Task: among 9 crystals that contain magnesium, find one with an effective hole mass of 0.487 mₑ (tolerance 0.010 mₑ). Method: PBEsol, in GPAW 26.7.0, one candidate per run.

Band gap of the candidates, from earlier calculations:

```
candidate	structure	band gap (eV)
NaMgVO4	Cmcm	3.6
Mg2Cd6TeSe4S3	Cm	1.0
Mg4TeSeS2	Cmmm	1.0
Mg6Te5Se	P3m1	2.0
MgZn2BeTe4	P3m1	1.7
MgGeAs2	Pna2_1	0.8
Li2MgSnSe4	Pc	1.8
Mg3BiH3	Pm-3m	0.9
MgCd2TeSe2	P3m1	0.6
```

Earlier results for crystals that contain magnesium show that those with a larger band gap mostly have a larger effective hole mass. This guides the choice among the candidates.

For MgCd2TeSe2, the first candidate, the effective hole mass is 0.266 mₑ.

Below the target, so the choice moves to a larger band gap. Mg3BiH3 (0.9 eV) gives 0.490 mₑ.

The result matches the target 0.487 mₑ, so this is the crystal looked for. The search stops after two runs.